The aim is to find the thickness of a film with (110) faces at which ZnO (zinc blende) has a minimum direct gap of 1.349 eV (tolerance 0.020 eV). Calculations were run with LDA in CP2K 2026.2. The calculations use structures previously relaxed with a different method, PBE. The available settings are limited to 4.9, 6.5, 8.2 and 9.8 Å.

The first run, at 9.8 Å, gives 1.106 eV. An undershoot at the very first run, which used the outermost setting, leaves a single direction open. Moving one step in that direction, to 6.5 Å, gives 1.338 eV. This meets the target within the tolerance, and the search finished after two runs.